Among 9 crystals of three elements, the aim is to find one whose band gap equals 1.288 eV to within 0.080 eV. Candidates are calculated one after another with MS2 in VASP 6.6.1. The geometries had been optimized with PBE prior to the calculations reported here. The candidates and their known mean atomic mass are listed in the table below.

```
candidate  structure  mean atomic mass (u)
BaPd2As2        C2/m                100.00
Pd2SiGe       P2_1/m                 78.39
GaIn3O6           R3                 51.02
Ti3Si3N8          Pm                 24.28
TiSiC2          P3m1                 24.99
InBP2            R3m                 46.89
Si2N2O        Cmc2_1                 20.04
NbAlN2          P3m1                 36.98
Pb7SeS6          R3m                122.98
```

Within crystals of three elements, earlier results link a higher mean atomic mass to a smaller value of band gap in most cases. The candidates are chosen accordingly.

1. First, Ti3Si3N8 is calculated, giving a band gap of 1.966 eV.
2. Because the result is too high, NbAlN2 is calculated next. Its mean atomic mass of 36.98 u is higher, and it yields 0.000 eV.
3. The last two results, joined by a straight line, point to a mean atomic mass of about 28.66 u. TiSiC2, with 24.99 u, is the closest remaining candidate and gives 1.293 eV.

This is the crystal that was looked for, and the search ends.